This workflow searches for the biaxial strain in the (001) plane that brings the maximum zone-centre phonon frequency without LO shift of Cd2SeS (P-4m2) to 265.17 cm⁻¹ (tolerance 0.80 cm⁻¹). Each run is a PBEsol calculation in GPAW. No intermediate settings are available, as runs are limited to -3, -1.5, 0, +1.5 and +3 %.

Starting at 0 % gives a value of 252.27 cm⁻¹. Since the value is too low and one run gives no sense of direction, -1.5 % is tried next. The result is 258.27 cm⁻¹. The last two runs, joined by a straight line, point to about -3.2 %. Running at the nearest available setting, -3 %, gives 265.69 cm⁻¹. At -3 % the result, 265.69 cm⁻¹, lies within tolerance of the target of 265.17 cm⁻¹, and the search ends after three runs.